We search 11 crystals of space group R3m for a minimum direct gap of 1.7 eV, within 0.1 eV, calculating one candidate at a time with PBE in VASP. Earlier calculations give the mean nearest-neighbour distance for every candidate, as shown in the following table.

| candidate | mean nearest-neighbour distance (Å) |
|---|---|
| Si3SnC4 | 1.913 |
| K3Li3AsP | 2.801 |
| HfSi2GeO8 | 1.657 |
| MgZn2Cd2Te5 | 2.754 |
| AlGaO3 | 1.906 |
| CdPb6Te5Se2 | 3.001 |
| Mg2Zn3Te4Se | 2.661 |
| Mg2Zn5SeS6 | 2.385 |
| Cd5SeS4 | 2.578 |
| ZrSi2GeO8 | 1.660 |
| MgCd4S5 | 2.537 |

Among crystals of space group R3m, a larger mean nearest-neighbour distance has mostly gone with a smaller minimum direct gap in earlier results, and the search uses this as a guide. For the first candidate, MgZn2Cd2Te5, the minimum direct gap comes out as 0.8 eV. The value is too low, so we turn to Mg2Zn5SeS6, whose mean nearest-neighbour distance is smaller at 2.385 Å. Its result is 1.7 eV. This crystal meets the target of 1.7 eV within the tolerance, and the search stops.